**Screening crystals of space group P3m1 by Debye temperature**

We calculate the Debye temperature of 11 crystals of space group P3m1 one by one with PET-OMat-S in UPET until one reaches 185.45 K within 9.00 K.

The following table shows the volume per atom of each candidate, taken from earlier calculations.

```
candidate	volume per atom (Å³)
Ga2InP3	22.7
WMoB	13.0
NiAuSn2	20.2
AlGa2Sb2P	27.0
CuAg2Ru	15.2
Al3SbAsP	24.7
AlSbAsN	20.9
FeNiPt2	13.8
Ca2PH	24.7
Cd7HgSe8	30.0
Hf2VCN2	11.0
```

Among crystals of space group P3m1, a larger volume per atom mostly goes with a lower Debye temperature, according to earlier results. The search uses this to pick the next candidate. The first candidate is NiAuSn2, and its Debye temperature comes out as 210.58 K. The value exceeds the target, so we move to AlSbAsN, whose volume per atom of 20.9 Å³ is larger. It gives 214.49 K. The rule of thumb fails for AlSbAsN, whose result moves away from the target. Other factors besides the volume per atom play a part. Since the result is too high, the next candidate has a larger volume per atom. We choose Ga2InP3 (22.7 Å³) and obtain 358.52 K. The result for Ga2InP3 goes against the rule of thumb and away from the target, showing that the volume per atom does not settle the question alone. We continue with Cd7HgSe8, whose volume per atom is larger at 30.0 Å³, because the last result is too high. This yields 179.95 K. The value lies within the tolerance, so this is the crystal in question and no further candidates need checking.